## Finding the pressure that gives AuBiH4 (Cmmm) a chosen density

Our task is to find the pressure at which AuBiH4 (Cmmm) has a density of 8.84 g/cm³, within 0.02 g/cm³. Calculations with optB88-vdW, run in SIESTA 5.4.2, will answer it. We can carry out runs at 0, 1, 2 and 3 GPa and at no other settings.

The first run, at 3 GPa, gives 8.99 g/cm³. So far the value is too high. Physics gives a clear hint here: pressure raises the density. Following that hint, we move to 1 GPa and obtain 8.69 g/cm³. A straight line through the last two runs reaches the target at about 2.0 GPa. The nearest setting available is 2 GPa, which gives 8.84 g/cm³. This is within the tolerance, and the search ends here after three runs.